### Finding the strain along [111] under uniaxial stress that gives Tb3Al (Cu3Au type) the wanted volume per atom

Calculations with PBE in VASP were used to determine the strain along [111] under uniaxial stress for which Tb3Al (Cu3Au type) reaches a volume per atom of 26.84 Å³, within 0.04 Å³. Calculations are available only at -2, -1, 0, +1 and +2 %, so the answer is limited to these settings.

The first run, at 0 %, gives 26.61 Å³.

It is known that stretching a crystal usually gives it more volume. As the value so far is too low, the search turned to +1 %, where the result was 26.82 Å³. The target, 26.84 Å³, is thus reached within the tolerance after two runs, and the search ends.